Here the aim is to adjust the biaxial strain in the (10-10) plane until the mean nearest-neighbour distance of Ti3Nb3Al2C4 (P-3m1) comes within 0.004 Å of 2.269 Å. Each run is a calculation with SevenNet-l3i5 in SevenNet. The calculations can be carried out only at the following settings: -3, -1.5, 0, +1.5 and +3 %.

At 0 %, the calculated value is 2.276 Å. The current value is too high. From physics we expect the following: stretching a crystal usually moves its atoms apart. Following this, we continue with -1.5 % and obtain 2.258 Å. This search finds no suitable setting. The target of 2.269 Å lies between the results of the neighbouring settings -1.5 % and 0 %, and both are outside the tolerance. The result of 0 %, 2.276 Å, is the closer one. If we draw a straight line between the two results, it reaches the target at about -0.6 %.